The transverse strain of ZrHfO4 (P-4m2) is to be brought to 0.178 %, within 0.030 %. The required strain along [110] under uniaxial stress is found by runs with PBE, done in VASP 6.6.1. Available settings: -1.6, -0.8, +0.8 and +1.6 %. No other settings can be run.

First, +0.8 % is tried. It gives -0.157 %. -0.8 % is chosen next. The reason is that the current value is too low and a crystal that is stretched in one direction usually shrinks across it. The run at -0.8 % gives 0.172 %. The result is close enough to 0.178 %, and the search is complete.